For Bi3SbTe3Se3 (single layer), the share of Bi replaced by As giving a formation energy of -0.146 eV/atom within 0.009 eV/atom is searched for, using SevenNet-0+D3(BJ) as implemented in SevenNet 0.13.0. The settings considered here are restricted to 0, 33.3, 66.7 and 100 %.

The first run, at 0 %, yields -0.212 eV/atom. The first calculation used the setting at one end of the range and gave a value below the target. The search was accordingly restricted to the remaining side, where 66.7 % yielded -0.086 eV/atom.

A linear estimate from the last two runs places the target near 35 %. The closest setting available is 33.3 %, and it yields -0.143 eV/atom. With this value, the target of -0.146 eV/atom is met within the tolerance, so the search was ended after three runs.